**Search among single layers that contain oxygen for a target ionisation energy**

Which of 8 single layers that contain oxygen has an ionisation energy of 5.6 eV, within 0.1 eV, is determined with PBE in CP2K 2026.2, the ionisation energy being calculated for one candidate at a time. Structures relaxed previously with PBE+D3(BJ) were used for these calculations.

The table below lists the band gap of the candidates as known from earlier calculations.

| candidate | band gap (eV) |
|---|---|
| TaVO5 | 1.9 |
| CdMoTeO6 | 3.3 |
| WMoO4 | 1.2 |
| WO2 | 1.4 |
| NbIBrO | 0.8 |
| PtO2 | 1.7 |
| Nb2O5 | 2.8 |
| Ta2Mo2O11 | 2.7 |

It is known from earlier results for single layers that contain oxygen that the ionisation energy is mostly higher when the band gap is larger. The search is directed accordingly. The search starts with Nb2O5, giving 9.3 eV. The result exceeds the target, and a candidate with a smaller band gap is therefore chosen, namely NbIBrO (0.8 eV). It yields 5.6 eV. With this result, the search is concluded. This crystal meets the target.